### Determination of the thickness of a film with (100) faces yielding a specified surface energy for Sc4InN5 (C2/m)

For Sc4InN5 (C2/m), the thickness of a film with (100) faces that brings the surface energy to 3.422 J/m² within 0.004 J/m² was sought through calculations with MACE-MPA-0+D3(BJ) in MACE 0.3.16. Results can be obtained at 4.6, 9.2, 13.8 and 18.4 Å, and at no other settings.

At 13.8 Å, the first calculation yielded 3.431 J/m². As the value was too high and the direction of change was not yet known, a second run was made at 4.6 Å. It gave 3.301 J/m². With the target enclosed by the runs at 4.6 Å and 13.8 Å, the setting 9.2 Å was chosen in between. It yielded 3.421 J/m². With this, the target was reached to within the tolerance after three runs in total.

The table below gives every run in the sequence in which it was carried out.

\begin{tabular}{lr}
\hline
thickness (Å) & surface energy (J/m²) \\
\hline
13.8 & 3.431 \\
4.6 & 3.301 \\
9.2 & 3.421 \\
\hline
\end{tabular}